Among 13 crystals that contain aluminium, we looked for a crystal with a band gap of 5.49 eV, within 0.20 eV. Each candidate was calculated separately with G0W0@PBE in VASP 6.6.1. Structural relaxation had been carried out earlier with PBE+D3(BJ), and the relaxed structures were used as given. The table below gives the mean atomic mass of every candidate, which was known beforehand.

| candidate | mean atomic mass (u) |
|---|---|
| Al2Se3 (P-3m1) | 58.2 |
| Al2SeS (P2_1/m) | 41.2 |
| Al4Te2SeS (P3m1) | 59.3 |
| AlInO3 (R3m) | 38.0 |
| AlHO2 (Cmc2_1) | 15.0 |
| Al2Ga2Te2SeS (P3m1) | 70.0 |
| LaAlTe3 (P3m1) | 109.7 |
| GaAlN2 (P-6m2) | 31.2 |
| Al2TeSe (P-6m2) | 65.1 |
| ScAlO3 (R3m) | 24.0 |
| Al2Se2BrCl (Pmm2) | 54.5 |
| Al4TeSe2S (P3m1) | 53.2 |
| Al2InN3 (P-3m1) | 35.1 |

Among crystals that contain aluminium, earlier results indicated that the band gap was mostly smaller where the mean atomic mass was higher. The search was guided by this.

1. First, Al4TeSe2S was calculated, giving a band gap of 1.42 eV.
2. Since the value was too low, the next candidate had a lower mean atomic mass. This was ScAlO3 (R3m), with a mean atomic mass of 24.0 u, and it gave 4.81 eV.
3. A straight line through the last two results put the target at a mean atomic mass of about 18.1 u. Of the candidates left, AlHO2 came nearest, at 15.0 u, and it gave 8.11 eV.

The search was closed after three runs without a result. Judging by the computed values and the rule used to choose candidates, the wanted mean atomic mass lay between 15.0 u and 24.0 u. None of the untried candidates had a mean atomic mass in that interval. ScAlO3 (R3m)'s value of 4.81 eV was the closest one reached.